Problem: at which pressure does the volume per atom of ZrTiO4 (R-3m) reach 10.35 Å³, within 0.03 Å³? Calculations with rigid-ion Morse in LAMMPS answer this. Runs can be carried out at 0, 5, 10 and 20 GPa and at no other setting.

A first calculation at 0 GPa returns 10.52 Å³.
The value so far is too high. Since pressure lowers the volume per atom, the next run uses 10 GPa. It gives 10.16 Å³.
A line through the last two points meets the target at about 4.7 GPa. The run at 5 GPa, the nearest setting, yields 10.33 Å³.
The deviation from the target 10.35 Å³ is within the tolerance. The search ends here.

The following table gives all runs in chronological order.

| pressure (GPa) | volume per atom (Å³) |
|---|---|
| 0 | 10.52 |
| 10 | 10.16 |
| 5 | 10.33 |